## Looking for the biaxial strain in the (001) plane that gives Ta3Nb3As2P4 (Cm) the wanted volume per atom

At which biaxial strain in the (001) plane does the volume per atom of Ta3Nb3As2P4 (Cm) come to 15.883 Å³, give or take 0.030 Å³? We answer this with PET-OMAD-S runs in UPET. The available settings are limited to -3, -2, -1 and 0 %, and the answer must be sought among these.

At 0 % the first run comes out at 16.038 Å³. With the value too high and knowing that stretching a crystal usually gives it more volume, we step over to −1 %. That run gives 15.868 Å³. This falls within the tolerance of the target, and the search ends after two runs. Interpolated between runs, exactly 15.883 Å³ would come at roughly −0.91 %.